The target is an elastic constant C33 of 83.1 GPa, within 10.0 GPa. The candidates are 11 crystals of space group P4/mmm. Each run uses MACE-MPA-0 in MACE on one candidate. Previous calculations provide the mean nearest-neighbour distance of all candidates. The table below lists them.

```json
[
  {"candidate": "KVO2", "mean nearest-neighbour distance (Å)": 2.265},
  {"candidate": "V3Cd8Pd", "mean nearest-neighbour distance (Å)": 2.958},
  {"candidate": "Ba2SrRu3O9", "mean nearest-neighbour distance (Å)": 2.173},
  {"candidate": "Hf5WN6", "mean nearest-neighbour distance (Å)": 2.222},
  {"candidate": "Ni3PdSi8", "mean nearest-neighbour distance (Å)": 2.373},
  {"candidate": "La3Al2RuO9", "mean nearest-neighbour distance (Å)": 2.065},
  {"candidate": "Fe6CoNi", "mean nearest-neighbour distance (Å)": 2.478},
  {"candidate": "K6BiAs", "mean nearest-neighbour distance (Å)": 3.613},
  {"candidate": "Ba3CaAs2O", "mean nearest-neighbour distance (Å)": 2.773},
  {"candidate": "FeCoNi5Pd", "mean nearest-neighbour distance (Å)": 2.506},
  {"candidate": "MgTi6AlC2", "mean nearest-neighbour distance (Å)": 2.263}
]
```

Among crystals of space group P4/mmm, a larger mean nearest-neighbour distance mostly goes with a lower elastic constant C33. The search uses this to pick candidates.

The search starts with Ba3CaAs2O. The result is 93.7 GPa.

The value is above the target. The next candidate should have a larger mean nearest-neighbour distance. V3Cd8Pd has 2.958 Å, and it gives 87.0 GPa.

The tolerance is met. The search ends after two runs.